Screening crystals that contain scandium for a given shear modulus

Candidates: 15 crystals that contain scandium. Wanted: a shear modulus of 103.8 GPa, allowing 5.0 GPa. Each is calculated in turn with PET-OMat-S in UPET. Previously calculated formation energy per candidate:

<table>
<tr><th>candidate</th><th>structure</th><th>formation energy (eV/atom)</th></tr>
<tr><td>Sc2ZrN3</td><td>P-3m1</td><td>-1.9559</td></tr>
<tr><td>CaMgScGe2</td><td>Cmmm</td><td>-0.5892</td></tr>
<tr><td>YSc2N3</td><td>Immm</td><td>-1.8568</td></tr>
<tr><td>Sc4GaN5</td><td>R-3m</td><td>-1.5707</td></tr>
<tr><td>ScMoC2</td><td>P6_3/mmc</td><td>-0.4740</td></tr>
<tr><td>ScAl2GaIn2N6</td><td>Cm</td><td>-0.7803</td></tr>
<tr><td>Sc2HfN3</td><td>P-3m1</td><td>-1.9849</td></tr>
<tr><td>ScTaPd6</td><td>P4/mmm</td><td>-0.6826</td></tr>
<tr><td>Sc4FeCo3Rh4</td><td>P2/m</td><td>-0.5421</td></tr>
<tr><td>Y2ScInN4</td><td>P2/m</td><td>-1.2888</td></tr>
<tr><td>ScTlS2</td><td>R-3m</td><td>-1.3819</td></tr>
<tr><td>ScZnAlSnN4</td><td>Pm</td><td>-0.7303</td></tr>
<tr><td>Sc3AlGa4S12</td><td>R3</td><td>-1.0439</td></tr>
<tr><td>Sc2Ag2Sn</td><td>P4/mbm</td><td>-0.3632</td></tr>
<tr><td>Lu3ScOs8</td><td>P3m1</td><td>-0.3944</td></tr>
</table>

Within crystals that contain scandium, earlier results suggest that a higher formation energy mostly means a lower shear modulus. Candidates picked with that in mind. For CaMgScGe2, taken first, the calculated shear modulus is 45.3 GPa. Too low, so next a crystal with a lower formation energy: Y2ScInN4 (formation energy -1.2888 eV/atom), which gives 100.5 GPa. Match found: this is the crystal that was looked for. Search closed.